Finding the biaxial strain in the (001) plane at which BaSrTi2O6 (I4mm) reaches a set minimum direct gap

This search finds the biaxial strain in the (001) plane that gives BaSrTi2O6 (I4mm) a minimum direct gap of 1.82 eV, within 0.01 eV. Each run is a PBE calculation in SIESTA. Only the settings -2.4, -1.2, 0, +1.2 and +2.4 % can be computed.

The first run, at 0 %, gives 1.79 eV. One run cannot show the direction for a value below the target. A run at +1.2 % is added and gives 1.75 eV. Drawing a straight line through the last two points puts the target near -0.9 %. At -1.2 %, the nearest available setting, the value is 1.82 eV. That result meets the target of 1.82 eV within the tolerance. The search stops after three runs.